Among 14 crystals of space group P4/mmm that contain tungsten, the search looks for a density of states near the Fermi level of 0.789 states/eV per atom, allowing 0.020 states/eV per atom. Each candidate is calculated separately with r2SCAN in VASP 6.6.1. Structural relaxation was done in advance, with PBEsol.

The mean atomic mass of every candidate is already known and is listed below.

| candidate | mean atomic mass (u) |
|---|---|
| K2ZrWSe6 | 83 |
| TiRu2W | 108 |
| NbAl6W | 55 |
| NiWSi2 | 75 |
| TiWN2 | 65 |
| Al5NiW2 | 70 |
| TiRh2W | 109 |
| TaIr2W | 187 |
| Al5RuW2 | 75 |
| ReWS6 | 70 |
| HfWN2 | 98 |
| WSO6 | 39 |
| VWN2 | 66 |
| ZrWN2 | 76 |

Among crystals of space group P4/mmm that contain tungsten, a higher mean atomic mass has mostly gone with a higher density of states near the Fermi level in earlier results. The search uses this as a guide. The calculation for TiRu2W comes first and yields 0.653 states/eV per atom. Since the value is below the target, the search moves to a higher mean atomic mass. TiRh2W, at 109 u, yields 0.783 states/eV per atom. The crystal meets the criterion, so no further candidate is needed. Total: two runs.